**Adjustment of share of S replaced by Se toward a set formation energy for AlWS4 (Cmmm)**

The formation energy of AlWS4 (Cmmm) was to be brought to -0.43 eV/atom, within 0.01 eV/atom, by choosing the share of S replaced by Se. Each run used HSE06 in the unnamed plane-wave code. Runs were possible only at 0, 25, 50, 75 and 100 %.

At 100 %, the first run gave -0.31 eV/atom. The search opened at an extreme setting. The value there exceeded the target, so the next run moved inward to 75 %, which yielded -0.41 eV/atom. Since the last step had not gone far enough, the search continued to 50 %, which gave -0.46 eV/atom. The search ended without a match. Neighbouring settings 50 % and 75 % bracketed -0.43 eV/atom, yet both missed the tolerance. 75 % came nearest with -0.41 eV/atom, and a straight line between the two results crossed the target near 65 %.

For reference, each run is listed below in order of execution.

| share replaced (%) | formation energy (eV/atom) |
|---|---|
| 100 | -0.31 |
| 75 | -0.41 |
| 50 | -0.46 |